In this part we want to find the strain along [100] under uniaxial stress at which the uniaxial stress of Al4CuAu (Cccm) reaches -1.67 GPa, within 0.30 GPa. To answer this we ran calculations with PBE in CP2K 2026.2. The calculations could be done at -2.4, -1.2, +1.2 and +2.4 % only.

The run at +1.2 % comes out at 1.16 GPa.

So far the value is too high. We know that more stretching needs more tensile stress, so the next step was -1.2 %, which gave -1.58 GPa. This meets the target of -1.67 GPa within the tolerance, which ends the search.